I want to know at what strain along [110] under uniaxial stress the Fermi velocity of Ta2RuW (P4/mmm) comes to 3.93 ×10⁵ m/s, within 0.02 ×10⁵ m/s, and I determine this from LDA calculations run in FLEUR MaX-R8.1. The geometries come from an earlier relaxation with PBEsol. I can run the calculation at -3, -1.5, 0, +1.5 and +3 % and at no other setting.

At +1.5 % the result is 3.66 ×10⁵ m/s. This is below the target, but one run alone does not show the trend. The second run, at 0 %, gives 3.81 ×10⁵ m/s. A straight line through the last two runs reaches the target at about −1.2 %. The nearest available setting is −1.5 %, which gives 3.85 ×10⁵ m/s. From the last two runs, a linear estimate points to about −4.5 %, so I chose −3 % as the nearest available setting. It gives 3.92 ×10⁵ m/s. This is close enough to the target of 3.93 ×10⁵ m/s, and the search ends after four runs.